Screening of films with (11-20) faces for a target electron affinity

The question addressed was which of 9 films with (11-20) faces attains an electron affinity of 3.55 eV, within 0.04 eV. The electron affinity was calculated successively for single candidates, using PBE with GPAW. The calculations were based on structures relaxed in advance with PBEsol. Values of band gap from earlier calculations are collected below for all candidates.

| candidate | crystal structure | film | band gap (eV) |
|---|---|---|---|
| MgZnO2(11-20) | P3m1 | 8.2 Å | 2.17 |
| AlGaSbAs(11-20) | P3m1 | 6.2 Å | 0.41 |
| MgBeO2(11-20) | P3m1 | 10.5 Å | 3.46 |
| BiSb3(11-20) | R3m | 6.6 Å | 0.24 |
| AlIn2Sb2As(11-20) | P3m1 | 6.6 Å | 0.19 |
| SiGe2Sn(11-20) | R3m | 8.2 Å, H-capped | 1.06 |
| NaBiSe2(11-20) | R3m | 9.8 Å | 1.38 |
| Ga2In2Sb3P(11-20) | – | 9 Å, P at the surface | 1.10 |
| InAuTe2(11-20) | R3m | 9.1 Å | 0.76 |

Since, for films with (11-20) faces, a larger band gap has mostly been accompanied by a smaller electron affinity in earlier results, candidates are chosen with this in view. The calculations began with InAuTe2(11-20), whose electron affinity came out as 4.04 eV. Since the last result was too high, a candidate with a larger band gap was taken. For NaBiSe2(11-20) (1.38 eV), 3.81 eV was obtained. A linear estimate from the last two results placed the target at a band gap of about 2.08 eV. The nearest candidate left was MgZnO2(11-20) (2.17 eV), which gave 3.54 eV. This crystal is therefore the one that was sought, and the search is ended.